# Adjusting the strain along [100] under uniaxial stress to set the band gap of Al2GaInN4 (Pm)

We sought the strain along [100] under uniaxial stress at which Al2GaInN4 (Pm) had a band gap of 2.920 eV, within 0.009 eV, and answered the question with HSE06@PBE in GPAW. Before these calculations, the structures had been relaxed with a different method, PBEsol. No settings other than -0.75, 0, +0.75 and +1.5 % could be used for the runs.

The value obtained in the first run, at 0 %, was 2.865 eV. The value was too low. Since one run alone did not indicate the direction, a second one followed at +1.5 %, giving 2.736 eV. A straight line through the two most recent runs met the target at roughly -0.64 %. Since -0.75 % was the nearest available setting, it was taken next. It gave 2.922 eV. This lay within the tolerance of the target, and the search ended there after three runs.